This section finds the pressure that gives MoP (WC type) a basal-plane product of resistivity and mean free path of 12.33 ×10⁻¹⁶ Ω m², within 0.01 ×10⁻¹⁶ Ω m². All runs used PBEsol as implemented in VASP. Only 0, 1.5, 3 and 4.5 GPa are available as settings for the runs.

A first calculation at 0 GPa yields 12.46 ×10⁻¹⁶ Ω m². The result of the first run was too high. That run used a setting at the end of the range, so only one side was left to search. With 3 GPa, the value was 12.37 ×10⁻¹⁶ Ω m². A straight line through the last two runs points to about 4.3 GPa. The run at 4.5 GPa, the nearest setting, gives 12.33 ×10⁻¹⁶ Ω m². This is within the tolerance, and the search ends.